# Tuning of the uniaxial stress of Ni3Ag2Sn2 (C2/m) by strain along [010] under uniaxial stress

Sought is the strain along [010] under uniaxial stress at which Ni3Ag2Sn2 (C2/m) has a uniaxial stress of 0.9 GPa, within 0.1 GPa. Calculations with rSCAN in VASP 6.6.1 are used. Runs are restricted to -1.5, -0.75, +0.75 and +1.5 %, and no other settings can be used.

Starting at -0.75 %, the result is -0.6 GPa.

It is known that more stretching needs more tensile stress. With the current value too low, +1.5 % was therefore chosen next, and 1.1 GPa was obtained.

A run at +0.75 %, between -0.75 % and +1.5 % where the target lies, yields 0.5 GPa.

The target of 0.9 GPa is bracketed by the adjacent settings +0.75 % and +1.5 %, neither of which is close enough. The best available result is therefore 1.1 GPa, from +1.5 %. A straight line between the two results reaches 0.9 GPa at approximately +1.25 %.